We search 8 films that contain oxygen for a minimum direct gap of 1.396 eV, within 0.090 eV, calculating one candidate after another with PBEsol as implemented in Quantum ESPRESSO 7.5. Earlier calculations give the mean nearest-neighbour distance of each candidate, as listed below.

| candidate | crystal structure | film | mean nearest-neighbour distance (Å) |
|---|---|---|---|
| Sc2O3(11-20) | R3m | 10.2 Å | 1.9911 |
| AlInCu2O4(10-10) | P-3m1 | 8.0 Å | 1.8791 |
| YVO4(001) | I4_1/a | 5.6 Å | 1.7962 |
| Zn2GeO4(110) | I-42d | 5.0 Å | 1.7986 |
| SrZnO2(001) | Pnma | 5.6 Å | 2.0040 |
| SrCa3O4(010) | C2/m | 5.2 Å | 2.3157 |
| MgZnO2(11-20) | R-3m | 4.5 Å | 2.0061 |
| Na3LiO2(111) | – | 13 Å, Li at the surface | 2.3695 |

Earlier results for films that contain oxygen show that those with a larger mean nearest-neighbour distance mostly have a smaller minimum direct gap, which helps guide the choice here.

1. We begin with SrZnO2(001), whose minimum direct gap comes out as 2.295 eV.
2. Too high, so a larger mean nearest-neighbour distance is called for. The next choice is SrCa3O4(010), at 2.3157 Å, and it yields 1.393 eV.

This is the crystal we were looking for, so the search stops here.